# Finding a crystal with a target density among crystals that contain tin

To find a density of 8.326 g/cm³, within 0.100 g/cm³, among 11 crystals that contain tin, I ran SevenNet-0 calculations in SevenNet 0.13.0 for one candidate after another. The mean atomic mass is already known for all candidates:

```
candidate	structure	mean atomic mass (u)
In4Ni3Sn	P4mm	94.26
Ca2TiSnO6	I4/m	34.27
TiMo2SnSe8	C2/m	82.52
ZrSi2Ge4SnO16	Cm	33.86
Ga2Cd3SnO8	Cm	51.67
Hf2GeSnO8	P2/m	56.36
Ti4Co3Ni5Sn4	P-43m	71.04
Sn2Sb2O7	Fd-3m	53.90
Ba2RuSnO6	P4/mmm	59.04
ScFe6Sn6	P6/mmm	84.02
Cu2HgSnO4	I-42m	63.80
```

For crystals that contain tin, previous results indicate that the mean atomic mass and the density tend to rise together: where the mean atomic mass is higher, the density is mostly higher as well. This informs the order of candidates.

For the first candidate, Ba2RuSnO6, the density comes out as 6.928 g/cm³. Since the result is below the target, I chose a crystal with a higher mean atomic mass, namely TiMo2SnSe8 (82.52 u), which gave 5.889 g/cm³. The rule of thumb failed for TiMo2SnSe8, whose result lies further from the target. Clearly the mean atomic mass is not the only influence. Since the result is below the target, I chose a crystal with a higher mean atomic mass, namely In4Ni3Sn (94.26 u), which gave 8.418 g/cm³. That matches the target of 8.326 g/cm³, so this crystal is the one looked for.